Calculations with r2SCAN, run in GPAW, were used to find the share of Sb replaced by Bi that brings the volume per atom of Li3Sb (Fm-3m) to 18.691 Å³, allowing a deviation of 0.070 Å³. For this question the available runs cover 0, 25, 50, 75 and 100 % only.

The opening run is made at 100 % and comes out at 19.004 Å³. Too high at the extreme setting, so the next run moves inward. At 75 % the result is 18.644 Å³. The result lies within the allowed deviation from the target, so the search ends after two runs.